### Looking among point defects in crystals that contain phosphorus for one with the wanted change in volume per atom

Which of these 12 point defects in crystals that contain phosphorus has a change in volume per atom of 2.9 %, within 0.2 %? To find out, I calculate the change in volume per atom for one candidate at a time with r2SCAN+rVV10 in the unnamed plane-wave code. Here is the distance to the site's neighbours of each candidate, as known from earlier calculations:

| candidate | crystal structure | defect | mean distance to neighbours (Å) |
|---|---|---|---|
| Ga6P5N | Cm | Cd-doped, cell of 36 atoms | 2.3226 |
| BaCuSi2P3 | P2_1/m | Pb-doped, cell of 28 atoms | 2.6253 |
| NaSnP | P6_3mc | Bi-doped, cell of 24 atoms | 2.6708 |
| ZrP2S6 | P4_2/m | C-doped, cell of 36 atoms | 1.8261 |
| Ti2SbP | P6_3/mmc | 12.5% Cd | 2.9031 |
| Al3InAs3P | Pm | Ga-doped, cell of 32 atoms | 2.4377 |
| CdGeP2 | I-42d | Si-doped, cell of 32 atoms | 2.4814 |
| Ga3InP4 | Amm2 | Zn-doped, cell of 32 atoms | 2.3304 |
| In7As4P3 | R3 | O-doped, cell of 28 atoms | 2.2832 |
| Al4CdP4Se | R3m | As-doped, cell of 40 atoms | 2.5400 |
| TaGaCd2P4 | Pmm2 | Ge-doped, cell of 32 atoms | 2.6260 |
| ZnP2 | Pna2_1 | Sn-doped, cell of 24 atoms | 2.5589 |

The choice was guided by earlier results for point defects in crystals that contain phosphorus, where those with a larger distance to the site's neighbours mostly had a larger change in volume per atom. Starting with C-doped ZrP2S6, the result was -3.1 %. Too low, so the search moved to a larger distance to the site's neighbours. The next candidate, Pb-doped BaCuSi2P3 with 2.6253 Å, gave 3.8 %. A straight line through the last two results puts the target at a distance to the site's neighbours of about 2.5211 Å. Of the candidates left, As-doped Al4CdP4Se comes nearest, at 2.5400 Å, and it gave -0.1 %. Since the result is below the target, I moved to a larger distance to the site's neighbours and took Sn-doped ZnP2 (2.5589 Å), which gave 2.8 %. Since that is close enough to 2.9 %, this crystal is the one the search was meant to find, and the search ends after four runs.